On the pressure required for a target mean nearest-neighbour distance in Hf2N (rutile)

The aim is to find the pressure that brings the mean nearest-neighbour distance of Hf2N (rutile) to 2.191 Å within 0.003 Å, using r2SCAN calculations performed in VASP 6.6.1. The available runs are restricted to the settings 0, 4, 8 and 16 GPa.

Starting at 0 GPa, the calculation returns 2.222 Å. It is known that pressure usually brings the atoms closer together. With the present value too high, the appropriate next setting is 8 GPa, and it gives 2.191 Å. This meets the target within the tolerance, and the search is concluded.